Calculations with PET-OMat-S+D3(BJ) in UPET were used to determine at which strain along [100] under uniaxial stress the volume per atom of NbAs2 (C2/m) came to 17.735 Å³, within 0.006 Å³. Runs were possible at -0.5, 0, +0.5 and +1 % and at no intermediate or further settings.

The search began at +0.5 %, which gave 17.809 Å³. At this stage the result was too high. It is known that stretching a crystal usually gives it more volume, so the search moved to -0.5 %. There the value was 17.735 Å³. That value was close enough to 17.735 Å³, and no further runs were made. In total the search took two runs.